Selecting from single layers by effective hole mass

Among 11 single layers, we look for one with an effective hole mass of 0.20 mₑ, within 0.02 mₑ. The effective hole mass is calculated with PBEsol in GPAW for one candidate after another. The crystal structures used here had been relaxed beforehand with PBE.

Earlier calculations give the following values of minimum direct gap for the candidates.

```
candidate  minimum direct gap (eV)
InSe                         1.808
InTe                         1.519
HfO2                         4.933
BiSbSe3                      0.848
InS                          2.042
ZrHf2SeS5                    1.002
BiSbTe3                      1.006
ZrTiSnS6                     0.868
ZrHfTiS6                     1.069
Hf2TiSeS5                    0.387
MoSe2                        1.425
```

For single layers, earlier results suggest that minimum direct gap and effective hole mass mostly rise together. A candidate with a larger minimum direct gap is therefore likely to have a larger effective hole mass, and we choose accordingly. The search opens with ZrHf2SeS5. Its effective hole mass is 0.23 mₑ. The result is above the target. We therefore try ZrTiSnS6, with a smaller minimum direct gap of 0.868 eV, and obtain 0.26 mₑ. Contrary to the rule of thumb, ZrTiSnS6 took us further from the target. The minimum direct gap is evidently not the only factor, so we carry on. Since we are above the target, we choose a crystal with a smaller minimum direct gap. BiSbSe3, at 0.848 eV, gives 0.49 mₑ. Here the rule of thumb fails: the result for BiSbSe3 moved away from the target. The minimum direct gap alone does not fix the outcome, and we keep searching. Since we are above the target, we choose a crystal with a smaller minimum direct gap. Hf2TiSeS5, at 0.387 eV, gives 0.21 mₑ. Hf2TiSeS5 meets the target with 0.21 mₑ, close enough to 0.20 mₑ, after four runs.